Among 8 crystals that contain indium, the aim is to find one with a net spin moment per atom of 0.79 μB, within 0.03 μB, calculating one candidate at a time with LDA in CP2K. Earlier calculations give the volume per atom of each candidate, as listed below.

```
candidate,volume per atom (Å³)
AlInCu2Sn2O8 (C2/m),11.6
MnInF4 (P-43m),17.3
CrInBr3 (P2_1/c),25.8
InNiBr3 (Pnma),23.6
InFeH2O4 (Amm2),9.5
InCuSn2O6 (Amm2),13.1
InMoO4 (Cmmm),11.8
InCuSnO4 (Imma),12.3
```

For crystals that contain indium, earlier results indicate that a larger volume per atom usually comes with a larger net spin moment per atom. The search uses this as a guide. Starting with AlInCu2Sn2O8, the calculation gives 0.00 μB. Since the value is too low, a crystal with a larger volume per atom is chosen next. This is CrInBr3, with 25.8 Å³, and it gives 0.80 μB. Since the result is close enough to the target of 0.79 μB, this is the crystal sought, found after two runs.